Our task is to find the biaxial strain in the (110) plane at which Na2Se (antifluorite) has a minimum direct gap of 1.998 eV, within 0.004 eV. Calculations with PBEsol, run in Quantum ESPRESSO, will answer it. We can carry out runs at -2, -1, 0, +1 and +2 % and at no other settings.

Starting at 0 %, we find 1.985 eV. Too low, then. One point says nothing about direction, so we add a run at -2 % and obtain 2.011 eV. Drawing a straight line through the last two results, we expect the target at roughly -1.0 %. We run at -1 %, the closest available setting, and obtain 2.000 eV. This meets the tolerance, and no further runs are needed.